**Screening crystals that contain arsenic for a given density**

The question is which of 11 crystals that contain arsenic has a density within 0.2 g/cm³ of 5.3 g/cm³. r2SCAN calculations in VASP 6.6.1 are done for one candidate at a time.

For all candidates the mean atomic mass is known in advance. The values are:

```
candidate    structure  mean atomic mass (u)
SrMg2As2         P-3m1                    57
GaInAsP           Ima2                    73
K3Cu3As2          R-3m                    57
TaWMo2As4         Pmm2                   107
LuMgCuAs2         P3m1                    83
Tl3AsO3            R3m                   105
SiSbAsO7          P6_3                    34
In4BSb4As         R-3m                   103
Al2In3As3P2        R3m                    69
In7As6P            R3m                    92
GaB2As3           P3m1                    53
```

The choice was guided by earlier results for crystals that contain arsenic, in which a higher mean atomic mass mostly comes with a higher density.

Starting with Al2In3As3P2, the calculated density is 4.5 g/cm³.

The result is too low, so a crystal with a higher mean atomic mass is chosen next: GaInAsP, with 73 u. It gives 5.0 g/cm³.

Too low a value calls for a higher mean atomic mass. The next candidate, In7As6P with 92 u, gives 5.4 g/cm³.

With this result the search is complete: this crystal is the one required.